The static permittivity of AlBN2 (P3m1) should come to 13.64 (tolerance 0.20). The biaxial strain in the (0001) plane is varied, and each setting is calculated with PBEsol in VASP 6.6.1. We can set up runs at 0, +1.5, +3 and +4.5 % and at no other setting.

The first setting tried is 0 %, which gives 10.33. With the first run at the end of the range and the result too low, the search can only go one way. +3 % comes next and gives 12.06. On a linear estimate the target lies at about +5.7 %. The closest setting that can be run is +4.5 %: 13.54. Close enough to 13.64. Stopped after three runs.